We have 12 point defects in crystals that contain germanium and want one whose substitution energy is 3.93 eV, give or take 0.20 eV. The substitution energy is calculated with PBE in VASP, one candidate at a time. For each candidate, the change in volume per atom is known from calculations done before. The values are:

| candidate | crystal structure | defect | change in volume (%) |
|---|---|---|---|
| Pt2Ge | P-62m | Al-doped, cell of 27 atoms | -0.19 |
| SiGe3 | P3m1 | As-doped, cell of 36 atoms | 0.94 |
| SiGeO4 | C222_1 | P-doped, cell of 24 atoms | 6.17 |
| LiBe2GePb | P4/nmm | Si-doped, cell of 30 atoms | -0.97 |
| Si5Ge | C2/m | As-doped, cell of 24 atoms | -0.27 |
| Pd4SiGe | P-6 | Ga-doped, cell of 36 atoms | 0.05 |
| Si3Ge3N8 | P31c | Sn-doped, cell of 28 atoms | 4.39 |
| Hf3Ge3N8 | P-6 | Bi-doped, cell of 28 atoms | 4.13 |
| Si3GeSn2N8 | Pm | Sb-doped, cell of 28 atoms | 5.80 |
| GeSb4Te4 | P-3m1 | Pb-doped, cell of 36 atoms | 0.12 |
| Ti3V2Ge3 | P6_3/mcm | W-doped, cell of 32 atoms | 0.75 |
| V6OsGe | Pm-3 | As-doped, cell of 32 atoms | -0.07 |

Earlier results for point defects in crystals that contain germanium show that those with a larger change in volume per atom mostly have a higher substitution energy. We use this to guide the choice.

Our first calculation, for Ga-doped Pd4SiGe, gives -0.29 eV.

The result is below the target, so the next pick has a larger change in volume per atom. That is Sn-doped Si3Ge3N8, with 4.39 %, and it gives 3.95 eV.

This crystal meets the target of 3.93 eV, which completes the search.